The search covers 14 crystals of three elements, with the aim of finding an elastic constant C11 of 232.39 GPa (tolerance 10.00 GPa). Candidates were calculated one after another with PET-OMAD-S in UPET. The volume per atom of each candidate, taken from earlier calculations, is listed below.

```
candidate  structure  volume per atom (Å³)
Hf3Sn3N8         P-6                  16.6
TiAl4Cu       P4/nmm                  17.7
Ga2In3N5         R3m                  13.9
InAgAu4           R3                  17.5
IrAsSe         P2_13                  17.5
RuWN          P4/nmm                  11.4
Sr3SnO         Pm-3m                  26.4
TaAl2Ru       I4/mmm                  15.1
ZnCdSe2         P3m1                  25.2
CuInS2         I-42d                  20.8
Ca2AsI          R-3m                  29.8
RbInTe2       I4/mcm                  35.2
Ti3GaC2     P6_3/mmc                  12.2
Au2SnBi        P-6m2                  23.9
```

The choice of candidates relied on earlier results for crystals of three elements, in which the elastic constant C11 is mostly lower where the volume per atom is larger.

For Ca2AsI, the first candidate, the calculated elastic constant C11 is 64.89 GPa.

Too low. Moving to a smaller volume per atom, the next candidate is Au2SnBi (23.9 Å³), which yields 104.61 GPa.

This is below the target, so a crystal with a smaller volume per atom was chosen next: TiAl4Cu, whose volume per atom is 17.7 Å³. It gives 104.33 GPa.

Against the rule of thumb, TiAl4Cu lies further from the target. Other factors than the volume per atom evidently matter. The search continues. Since the value falls short of the target, Ti3GaC2 was taken next because of its smaller volume per atom of 12.2 Å³. The result is 323.32 GPa.

Too high. Moving to a larger volume per atom, the next candidate is Hf3Sn3N8 (16.6 Å³), which yields 125.43 GPa.

From a straight line through the previous two results, the target corresponds to a volume per atom of about 14.2 Å³. Ga2In3N5, at 13.9 Å³, is nearest among those left. Its result is 237.53 GPa.

The result matches the target of 232.39 GPa within the tolerance, so this is the crystal sought.